At which biaxial strain in the (001) plane does the volume per atom of BaSrRu2O6 (Imm2) reach 12.91 Å³, within 0.02 Å³? Calculations with MACE-MPA-0 in MACE answer this. We can run at -2.4, -1.6, -0.8 and 0 %. No other settings are possible.

First run: at 0 %, the value is 13.01 Å³. So far the result is too high. Since stretching a crystal usually gives it more volume, the next run uses -1.6 %. The result is 12.80 Å³. Drawing a straight line through the last two results gives about -0.76 %. The nearest setting we can use is -0.8 %. There the value is 12.90 Å³. This is close enough to the target of 12.91 Å³. The search is complete.